## Search for a specified cohesive energy among crystals with the zinc-blende structure

This memo describes a search among 15 crystals with the zinc-blende structure for one with a cohesive energy of 6.49 eV/atom, within 0.20 eV/atom. Candidates are calculated one by one with RPA@HF in VASP. Prior to these calculations, all structures were relaxed with AFQMC. Each candidate is listed below together with its known mean atomic mass.

```
candidate  mean atomic mass (u)
ZnS                          49
PbTe                        167
BAs                          43
BeS                          21
BN                           12
CdTe                        120
BeTe                         68
AlAs                         51
BeO                          13
ZnTe                         96
BeSe                         44
BP                           21
MgO                          20
GaSb                         96
ZnSe                         72
```

The selection relies on a trend seen in earlier results for crystals with the zinc-blende structure: those with a higher mean atomic mass mostly have a lower cohesive energy. The search begins with BAs. Its cohesive energy is calculated as 4.26 eV/atom. To raise the result, the next crystal has a lower mean atomic mass: BN, at 12 u. Its calculation gives 6.46 eV/atom. This crystal meets the target of 6.49 eV/atom within the tolerance and is the one sought.